Which of these 12 crystals that contain zinc reaches an elastic constant C13 of 34 GPa, to within 4 GPa? Candidates were calculated one by one, LDA in VASP 6.6.1. Each candidate already has a calculated formation energy from earlier work. These are the values:

| candidate | formation energy (eV/atom) |
|---|---|
| Zn5TeSe4 (R3m) | -0.59 |
| Zn2TeSe (P3m1) | -0.49 |
| Na2MgZn (P6_3/mmc) | 0.10 |
| ZnCdTe2 (P-4m2) | -0.36 |
| MgZn2CdO4 (P4/mmm) | -1.84 |
| MgZnO2 (P3m1) | -2.36 |
| ZnCdTe2 (R3m) | -0.36 |
| ScZnAlO4 (R3m) | -3.13 |
| MgZnSe2 (P3m1) | -0.93 |
| MgHf2ZnO6 (R3) | -3.28 |
| Mg2ZnO3 (P-3m1) | -2.63 |
| ZnSiN2 (P3m1) | -0.80 |

Earlier results for crystals that contain zinc show that those with a higher formation energy mostly have a lower elastic constant C13. That guides the choice here. The calculated elastic constant C13 of ZnSiN2, the first candidate, is 101 GPa. Above target, so the next candidate has a higher formation energy: Na2MgZn at 0.10 eV/atom. It gives 16 GPa. Too low. Moving to a lower formation energy, I ran ZnCdTe2 (R3m) (formation energy -0.36 eV/atom) and got 33 GPa. This crystal meets the target within the tolerance. Total: three runs.